Search among crystals that contain phosphorus for a crystal with a specified effective electron mass

From 14 crystals that contain phosphorus, a crystal with an effective electron mass of 0.52 mₑ, within 0.01 mₑ, was sought. Each candidate was calculated individually with PBE in SIESTA. Prior to these calculations, the structures were relaxed with PBEsol.

Values of the band gap from earlier calculations are given for all candidates in the table that follows.

<table>
<tr><th>candidate</th><th>structure</th><th>band gap (eV)</th></tr>
<tr><td>LiHgPO4</td><td>Pnma</td><td>1.894</td></tr>
<tr><td>Al6GaP7</td><td>R3m</td><td>1.468</td></tr>
<tr><td>Al6AsP5</td><td>Pm</td><td>1.373</td></tr>
<tr><td>GaIn4P5</td><td>Imm2</td><td>0.943</td></tr>
<tr><td>NaPH4O5</td><td>P2_1/m</td><td>5.550</td></tr>
<tr><td>AlGa7As6P2</td><td>Cm</td><td>1.008</td></tr>
<tr><td>In7AsP6</td><td>Cm</td><td>0.645</td></tr>
<tr><td>Y2AlGaP4</td><td>Cm</td><td>0.870</td></tr>
<tr><td>AlB2PN2</td><td>I-4m2</td><td>0.997</td></tr>
<tr><td>AlIn4As3P2</td><td>C2</td><td>0.642</td></tr>
<tr><td>Al2GaIn4P7</td><td>R3m</td><td>0.987</td></tr>
<tr><td>ZnPdP4</td><td>Pc</td><td>0.501</td></tr>
<tr><td>Ga5InP6</td><td>Cm</td><td>1.544</td></tr>
<tr><td>Mg3P2</td><td>Pn-3m</td><td>1.062</td></tr>
</table>

Earlier results for crystals that contain phosphorus showed that those with a larger band gap mostly had a larger effective electron mass. This guided the choice of candidates.

Starting with Ga5InP6, we obtained 0.15 mₑ. As the last result was too low, the search moved to a larger band gap and took NaPH4O5 (5.550 eV), giving 0.52 mₑ. With this result, the crystal that was looked for had been found.